Among 10 crystals of space group P1 that contain carbon, I searched for the one whose formation energy is 0.2819 eV/atom, with a tolerance of 0.0200 eV/atom. I calculated the formation energy for each candidate in turn using PET-OMat-S in UPET 0.3.1. The following table shows the mean nearest-neighbour distance of the candidates, as known from earlier calculations.

```
candidate	mean nearest-neighbour distance (Å)
Si3Ge2SnPb2C4	2.0774
Si10GeSn8C	2.3752
Si6Ge3Sn2C	2.2418
SiP2C	1.9128
Si6Ge5C	2.2030
Si3GeSnC	2.0615
Si10GeSnC8	1.8667
Si6GeSn2C3	1.9496
Si3Ge2Sn2PbC4	2.0709
SiSnC8	1.6453
```

My choice was guided by a trend in earlier results for crystals of space group P1 that contain carbon: those with a larger mean nearest-neighbour distance mostly have a lower formation energy. For SiP2C, the first candidate, I got a formation energy of 0.2158 eV/atom. Because the result was too low, I looked for a smaller mean nearest-neighbour distance and chose Si10GeSnC8 at 1.8667 Å. I got 0.2166 eV/atom. The value was too low. I therefore picked SiSnC8, with a smaller mean nearest-neighbour distance of 1.6453 Å, and got 0.7619 eV/atom. In the end, the search gave no crystal in the range I needed. My results and the search rule placed the wanted mean nearest-neighbour distance between 1.6453 Å and 1.8667 Å, and none of the candidates still open to me has a value there. The nearest result I obtained belongs to Si10GeSnC8, with 0.2166 eV/atom.